Adjusting biaxial strain in the (010) plane to reach a set volume per atom for Si7Ge4Sn3 (Cm)

Task: find the biaxial strain in the (010) plane at which the volume per atom of Si7Ge4Sn3 (Cm) reaches 26.0 Å³, within 0.1 Å³. Calculations use optB88-vdW in CP2K. Runs can only be made at the following settings: 0, +1.2, +2.4 and +3.6 %.

A first run at 0 % gives a value of 24.6 Å³. The result so far is too low, and stretching a crystal usually gives it more volume. On that basis the search continues with +2.4 %, which returns 25.5 Å³. By a linear estimate the target lies at about +3.7 %. The nearest setting, +3.6 %, is run next and gives 26.0 Å³. The search ends at +3.6 %, where the value is 26.0 Å³. Three runs were needed.